## Which biaxial strain in the (100) plane gives the target strain normal to the plane in Mg2AlCuSe4 (I-42m)

For Mg2AlCuSe4 (I-42m), the strain normal to the plane is to be brought to -3.17 % within 0.40 % by choosing the biaxial strain in the (100) plane. Runs use r2SCAN in the unnamed code. No setting other than -3, -1.5, +1.5 and +3 % can be run.

At +1.5 %, the first calculation gives -1.99 %. +3 % is tried next because the value so far is too high and a crystal that is stretched in a plane usually gets thinner across it. The result is -4.04 %. The results for +1.5 % and +3 % lie on either side of -3.17 %. These are adjacent settings, so there is nothing left to try, and neither is within the tolerance. Of the two, +3 % comes closer with -4.04 %. Interpolating linearly gives about +2.4 % for the target.